Target in-plane stress for AlMo3C2 (P6_3/mmc): search over biaxial strain in the (0001) plane

At which biaxial strain in the (0001) plane does the in-plane stress of AlMo3C2 (P6_3/mmc) reach −6.1 GPa, within 0.9 GPa? We answer this with PBEsol calculations in the unnamed plane-wave code. We can run the calculation at -2.4, -1.2, +1.2 and +2.4 %, but not at any other setting.

The search begins at +1.2 %, which gives 4.6 GPa. So far the result is too high. It is known that more stretching needs more tensile stress. This points to −1.2 % as the next setting, which yields −4.4 GPa. Since the last step fell short, we go on to −2.4 %, which returns −9.0 GPa. Between the neighbouring settings −2.4 % and −1.2 %, the result passes −6.1 GPa, but neither setting lands within the tolerance. The best available is −1.2 %, which gives −4.4 GPa. Interpolating linearly between the two results gives an estimate of about −1.6 %.